# Biaxial strain in the (110) plane and the volume per atom of Zr2Hf2NbN5 (I4/mmm)

The task is to find the biaxial strain in the (110) plane that brings the volume per atom of Zr2Hf2NbN5 (I4/mmm) to 12.08 Å³. A deviation of up to 0.04 Å³ is accepted. We use PET-OMat-S in UPET 0.3.1. The available settings are -2, -1, 0, +1 and +2 %. No others can be used.

First, a run at 0 %. It gives 11.74 Å³. The current result is too low. Because stretching a crystal usually gives it more volume, the search turned to +2 %, which gave 12.10 Å³.

The result lies within the tolerance. No further runs are needed. Interpolation between the runs puts an exact value of 12.08 Å³ near +1.89 %.